Using PBEsol in the unnamed plane-wave code, we go through 14 crystals that contain cadmium one at a time, looking for a lattice thermal conductivity at 300 K of 2.74 W/(m K) within 0.20 W/(m K). Earlier calculations give us the transverse speed of sound of every candidate, listed below.

```
candidate           transverse speed of sound (km/s)
ZnCd4Te3Se2 (R3m)                                1.7
InCd2AgSe4 (I-42m)                               1.6
MgCdSeS (Pmm2)                                   2.0
Cd2HgS3 (P3m1)                                   1.7
CdAg2GeTe4 (I-42m)                               1.5
ZnCdHgTe3 (Imm2)                                 1.6
Al4CdAs4S (R3m)                                  2.9
Zn5Cd2Te6S (R3m)                                 1.9
Cd5HgTe4Se2 (P3m1)                               1.5
CdSnAs2 (I-42d)                                  2.1
Cd4Te2SeS (P3m1)                                 1.6
Zn3CdTe2Se2 (P3m1)                               1.9
MgCd4Te3Se2 (R3m)                                1.6
Cd5Te2Se2S (R3m)                                 1.6
```

Earlier results for crystals that contain cadmium show that those with a higher transverse speed of sound mostly have a higher lattice thermal conductivity at 300 K. We use this to guide the choice. The first candidate is Al4CdAs4S, and its lattice thermal conductivity at 300 K comes out as 16.33 W/(m K). Above the target, so we choose InCd2AgSe4, whose transverse speed of sound of 1.6 km/s is lower, and obtain 2.83 W/(m K). So this is the crystal we wanted, and the search ends here.